Density among crystals of three elements

Calculations with PBE+D3(BJ) in ABINIT are made, one candidate after another, to find which of 14 crystals of three elements reaches a density of 5.099 g/cm³ within 0.100 g/cm³. As a guide, the table below gives the mean atomic mass, which is known for every candidate:

| candidate | structure | mean atomic mass (u) |
|---|---|---|
| Ga3SbAs2 | P3m1 | 80 |
| Ge2CO2 | I-4m2 | 38 |
| In2AsP | P-4m2 | 84 |
| Al4SeS3 | P-3m1 | 35 |
| AlHO2 | Pmn2_1 | 15 |
| MgB2Br8 | P-3m1 | 62 |
| SiGeN2 | P3m1 | 32 |
| In4Se3S | P3m1 | 91 |
| AlBN2 | P-6m2 | 16 |
| AlHO2 | Cmc2_1 | 15 |
| SiPbN2 | P3m1 | 66 |
| AlPS4 | P-42c | 31 |
| Ga2SeS | P-6m2 | 63 |
| Al2TeSe | R3m | 65 |

Within crystals of three elements, earlier calculations show that a higher density mostly accompanies a higher mean atomic mass. Candidates are chosen with this in mind.

1. Starting with AlHO2 (Cmc2_1), one obtains a density of 3.124 g/cm³.
2. Being too low, this result points to a crystal with a higher mean atomic mass. The choice falls on MgB2Br8 (62 u), which yields 3.421 g/cm³.
3. A higher mean atomic mass is called for, as the last value was too low. For In4Se3S, with a mean atomic mass of 91 u, the calculation gives 5.264 g/cm³.
4. A straight line through the preceding two results points to a mean atomic mass of about 88 u. The candidate nearest this value is In2AsP (84 u), for which 5.142 g/cm³ is obtained.

This crystal is the one sought, and the search concludes after four runs.